The goal is to find the biaxial strain in the (001) plane at which the band gap for Rb2KInF6 (Fm-3m) comes to 7.332 eV, within 0.009 eV. I ran HSE06@PBE calculations in GPAW 26.7.0 at several settings. For the geometries, I used structures that had already been relaxed with r2SCAN, a different method. Only 0, +1.2, +2.4 and +3.6 % are available as settings for the runs, so intermediate values can't be checked directly.

At 0 %, the first calculation comes out at 7.513 eV.

Since the first run used an extreme setting and its value was too high, the search can only move one way from there. The next run, with +2.4 %, gave 7.393 eV.

Drawing a straight line through the last two results puts the target at roughly +3.6 %. The closest available setting, +3.6 %, gives 7.336 eV.

Good enough, as it's inside the tolerance, and the search ends there.

Here is the complete set of runs in the order they were made:

| strain (%) | band gap (eV) |
|---|---|
| 0 | 7.513 |
| 2.4 | 7.393 |
| 3.6 | 7.336 |